**Screening crystals of space group R3m for a set value of maximum zone-centre phonon frequency without LO shift**

The search concerns 10 crystals of space group R3m. The aim is to find one with a maximum zone-centre phonon frequency without LO shift of 481 cm⁻¹ ± 10 cm⁻¹, calculating the candidates one at a time with PBE+D3 in CP2K 2026.2.

Earlier calculations provide the following volume per atom for the candidates.

```
candidate,volume per atom (Å³)
BiSbS3,25.2
Cd2SeS,27.2
GaBSbAs,20.9
GaBAs2,18.4
Al2SeS,23.4
In2AsP,27.6
Ga3In2As4P,25.1
ZnHgTeSe,29.0
GaBP2,15.9
GaInSe2,27.5
```

Earlier results for crystals of space group R3m show that those with a larger volume per atom mostly have a lower maximum zone-centre phonon frequency without LO shift. This guides the choice.

The calculation for BiSbS3, the first candidate, yields 274 cm⁻¹.

To raise the value, a candidate with a smaller volume per atom is taken: GaBSbAs, at 20.9 Å³. The result is 597 cm⁻¹.

A straight line through the last two results puts the target at a volume per atom of about 22.4 Å³. Of the remaining candidates, Al2SeS is nearest, with 23.4 Å³. It gives 477 cm⁻¹.

This crystal fulfils the condition. The search ends after three runs.